Which of 10 point defects in crystals that contain nickel has a substitution energy of 1.12 eV, within 0.10 eV? Candidates were calculated one at a time with PET-OMAD-S in UPET.

The candidates, with their change in volume per atom from earlier calculations, were as follows.

```
candidate      crystal structure                      defect  change in volume (%)
NiPt4Mo2Si5                   Pm  Ge-doped, cell of 24 atoms                   0.6
Al3CoNiRu                   P3m1  Pb-doped, cell of 36 atoms                   2.6
AlNi                   CsCl type  Pb-doped, cell of 32 atoms                   2.9
NiSb                   NiAs type  Sn-doped, cell of 32 atoms                  -0.1
NiCuAgSn                   F-43m  Bi-doped, cell of 32 atoms                   1.2
Al4Ni2AgRu                P4/mmm  Li-doped, cell of 32 atoms                  -1.1
NiMoP                      P-62m  As-doped, cell of 27 atoms                   1.1
Ti2Al2NiCu2Ir              P-4m2  Cd-doped, cell of 32 atoms                   2.1
Co3NiSi8                   Pm-3m  Sn-doped, cell of 24 atoms                   3.3
Ni6Pt2Si3Ge                   Pm  Al-doped, cell of 24 atoms                  -0.7
```

Previous results for point defects in crystals that contain nickel indicated that the substitution energy mostly rose with the change in volume per atom, those with a larger change in volume per atom having a higher substitution energy. The search followed this.

The search began with Bi-doped NiCuAgSn, which gave 0.94 eV. The result was too low. Next came Cd-doped Ti2Al2NiCu2Ir, with a larger change in volume per atom of 2.1 %, which gave 1.17 eV. The crystal sought had been found, after two runs.